We want the biaxial strain in the (001) plane at which Si2GeN4 (Pm) has a band gap of 3.437 eV, within 0.020 eV. To find it, runs are made with PBE in Quantum ESPRESSO. A run may be requested at -0.8, 0, +0.8 and +1.6 %, but not at any other setting.

We begin at 0 %, which gives 3.539 eV. This is above the target. With only one result, the direction is not yet known, so a second run at +1.6 % is needed. It yields 3.299 eV. The last two points, joined by a straight line, reach the target at about +0.68 %. The closest available setting, +0.8 %, gives 3.428 eV. The value lies inside the tolerance, so the search finishes with three runs.